For AgBiSe2 (R-3m), we seek the biaxial strain in the (11-20) plane that yields a strain normal to the plane of -2.5 % to within 0.3 %, by means of SevenNet-0 calculations in SevenNet. No settings other than -2.4, -1.2, +1.2 and +2.4 % were included in the calculations.

The search begins at +1.2 %, where the value is -1.3 %. The result to date is too high. It is established that a crystal that is stretched in a plane usually gets thinner across it, so the search continues with +2.4 %, for which a value of -2.6 % is obtained. Agreement with -2.5 % is thus achieved within the tolerance, concluding the search after two runs. The interpolated setting for exactly -2.5 % is approximately +2.31 %.